It is to be determined at which pressure the minimum direct gap of Cs2PbCl6 (Fm-3m) reaches 2.54 eV, within 0.04 eV. This is answered by calculations with GLLB-SC in GPAW. Relaxed structures from PBE served as input for the calculations reported here. Only the settings 0, 1.5, 3 and 6 GPa are available for runs.

The initial setting is 0 GPa, for which the calculation gives 3.08 eV. Because the first run was placed at the end of the available range and its value was too high, the search is restricted to the settings on one side. The next run uses 1.5 GPa, and 2.74 eV is obtained. From a linear estimate based on the last two results, the target is expected near 2.4 GPa. The closest setting that can be used is 3 GPa, where 2.52 eV is obtained. The search therefore ends, the target of 2.54 eV having been reached within the tolerance after three runs.